Which of 13 crystals that contain tellurium has a band gap of 1.251 eV, within 0.060 eV? We calculate the band gap one candidate at a time with r2SCAN in VASP. We start from the mean atomic mass of each candidate, already available and shown below.

| candidate | structure | mean atomic mass (u) |
|---|---|---|
| Al3CuAs2Te2 | P-4m2 | 68.7 |
| Cu3SbTe4 | C2/m | 102.8 |
| BaLiTeF | P4/nmm | 72.7 |
| In2CuAuTe2Se2 | C2 | 112.9 |
| Cd3HgTe4 | R3m | 131.0 |
| PtSnTe4 | P2/m | 137.4 |
| Ta4GaTe4Se4 | F-43m | 124.6 |
| CdTe | P3_121 | 120.0 |
| Ge2Sb2Te4S | Cm | 103.5 |
| GeSb2Te2Se2 | R-3m | 104.2 |
| Hg4Te3S | Pmm2 | 152.2 |
| MgCd2Te2S | Imm2 | 89.4 |
| WTeO6 | P4mm | 50.9 |

Earlier results for crystals that contain tellurium show that those with a higher mean atomic mass mostly have a smaller band gap. This guides the choice of candidates. The first candidate is Hg4Te3S, and its band gap comes out as 0.000 eV. Since the value is below the target, we turn to In2CuAuTe2Se2, with a lower mean atomic mass of 112.9 u. It returns 0.000 eV. Too low. The next choice is Al3CuAs2Te2, whose mean atomic mass of 68.7 u is lower, and its result is 1.069 eV. A straight line through the last two results puts the target at a mean atomic mass of about 61.2 u. Of the remaining candidates, WTeO6 comes nearest (50.9 u), and it gives 1.261 eV. With this, the crystal that was looked for is found.